Among 9 films with (010) faces, which has a net spin moment per atom of 0.69 μB, within 0.03 μB? We calculate the net spin moment per atom for one candidate after another with WC in SIESTA 5.4.2. All structures had been relaxed with PBE before these calculations were made. For each candidate, the density of states near the Fermi level from earlier calculations is:

```
candidate      crystal structure                    film  DOS within 0.2 eV of the Fermi level (states/eV per atom)
TiCrO4(010)                 Cmmm                  13.0 Å                                                        0.3
FeB(010)                       –  7 Å, Fe at the surface                                                        1.0
FeNiB2(010)                 Amm2                   8.7 Å                                                        0.5
VWO4(010)                   Cmmm                  10.3 Å                                                        0.5
Fe3Pd(010)                  Cmmm                   4.2 Å                                                        0.9
MnCoP(010)                  Pnma                   6.9 Å                                                        0.7
Mn2Fe3B5(010)                  –  7 Å, Mn at the surface                                                        0.7
CoNi3Pd2(010)               Amm2                   7.5 Å                                                        1.5
Fe3Co2B5(010)                  –  7 Å, Co at the surface                                                        0.8
```

The choice is guided by a trend seen in earlier results for films with (010) faces: a higher density of states near the Fermi level mostly comes with a larger net spin moment per atom. We begin with CoNi3Pd2(010) and obtain 0.83 μB. The value exceeds the target, so the choice moves to a lower density of states near the Fermi level. FeB(010) (1.0 states/eV per atom) gives 0.70 μB. The result meets the target of 0.69 μB, so this is the crystal that was looked for.